Screening crystals of four elements for a prescribed mean nearest-neighbour distance

We search 11 crystals of four elements for a mean nearest-neighbour distance of 2.601 Å, allowing a tolerance of 0.030 Å. Each candidate is treated individually with MACE at the MACE-MPA-0 level. Known values of mean atomic mass for the candidates are given below.

| candidate | structure | mean atomic mass (u) |
|---|---|---|
| Mg2GeSnO6 | R3 | 33.6 |
| Al8Co3Cu3Pt2 | Pmm2 | 60.8 |
| Zr4HfAlN6 | Pm | 54.5 |
| Mg2ZnHgO4 | I4mm | 47.3 |
| ZrPtSn2Se8 | C2/m | 96.3 |
| BaAlSiH | P3m1 | 48.4 |
| HfSiSnO6 | P2 | 46.8 |
| Ti3Ni3Si2Ge | P-6 | 49.8 |
| SrPdS2O | Cmcm | 54.8 |
| TiSi2GeO8 | C2 | 25.4 |
| Sr3HfTi2O9 | P4/mmm | 45.4 |

Among crystals of four elements, previous calculations indicate that a higher mean atomic mass generally accompanies a larger mean nearest-neighbour distance, and the selection is made accordingly. The initial candidate, Mg2ZnHgO4, returns a mean nearest-neighbour distance of 2.078 Å. With the result too low, Al8Co3Cu3Pt2 is selected for its higher mean atomic mass (60.8 u). Its calculated value is 2.516 Å. This result is too low, so a crystal with a higher mean atomic mass is chosen next: ZrPtSn2Se8, with a mean atomic mass of 96.3 u. It gives 2.619 Å. This crystal is therefore the one sought, and the search ends after three runs.